# Which of the crystals of space group P4mm that contain oxygen reaches a wanted density

I look among 9 crystals of space group P4mm that contain oxygen for one with a density of 5.6 g/cm³ within 0.1 g/cm³, calculating each candidate in turn with rev-vdW-DF2 in VASP 6.6.1.

Each candidate's mean atomic mass is known beforehand and appears below.

```
candidate   mean atomic mass (u)
Mg2CdSnO4                     43
CoIrBi2O6                     77
CaZnSn2O4                     51
Cd2CuSn3O6                    62
Mg2CdPbO4                     54
TiSbO3                        44
MgGeO3                        29
Mg2CdGeO4                     37
SrTiO3                        37
```

Earlier results for crystals of space group P4mm that contain oxygen show that those with a higher mean atomic mass mostly have a higher density. I used this to choose among the candidates.

Starting with MgGeO3, I obtain a density of 4.2 g/cm³. That is too low, so I take a crystal with a higher mean atomic mass next: Mg2CdSnO4, with 43 u. It gives 5.0 g/cm³. The last two results, joined by a straight line, suggest a mean atomic mass of about 54 u. I take Mg2CdPbO4 (54 u) as the nearest candidate left and get 5.9 g/cm³. From a straight line through the last two points, the target should lie at a mean atomic mass of about 50 u. Among the remaining crystals, CaZnSn2O4 at 51 u is closest. It gives 5.5 g/cm³. So this crystal is the one I was looking for, found after four runs.